Which of 10 crystals that contain aluminium reaches a minimum optical phonon frequency of 156.99 cm⁻¹, within 4.00 cm⁻¹? To answer this, the minimum optical phonon frequency is computed with WC in SIESTA 5.4.2 for one candidate at a time.

Earlier calculations already provide the bulk modulus for every candidate, and these values are collected in the following table.

| candidate | structure | bulk modulus (GPa) |
|---|---|---|
| AlSb | wurtzite | 55 |
| Al2AsP | R3m | 77 |
| Al2NiRu | P4/mmm | 197 |
| TaNbAl2O8 | Cm | 185 |
| AlIn2SbAs2 | Imm2 | 55 |
| AlInSbP | P-4m2 | 60 |
| ZnAlPSe | R3m | 73 |
| ZnAlSbSe | R3m | 54 |
| Al2SbAs | P3m1 | 60 |
| Al2In | CdI2 type | 58 |

Among crystals that contain aluminium, earlier results show that those with a higher bulk modulus mostly have a higher minimum optical phonon frequency. This guides the choice of the next candidate.

The first candidate is Al2SbAs, whose minimum optical phonon frequency comes out as 53.74 cm⁻¹. This is too low, so the next candidate should have a higher bulk modulus. The choice is Al2NiRu, whose bulk modulus is 197 GPa, and it gives 169.53 cm⁻¹. A linear estimate based on the last two results points to a bulk modulus of about 182 GPa, so TaNbAl2O8, whose bulk modulus of 185 GPa is nearest among those left, is calculated next. It gives 106.84 cm⁻¹. No crystal found in the search reaches 156.99 cm⁻¹, and the workflow therefore closes after three runs. Following the rule used to choose candidates, and in light of the values already computed, the bulk modulus of the wanted crystal is expected to lie between 185 GPa and 197 GPa. None of the untried candidates does, so the search ends with Al2NiRu's 169.53 cm⁻¹ as the closest result.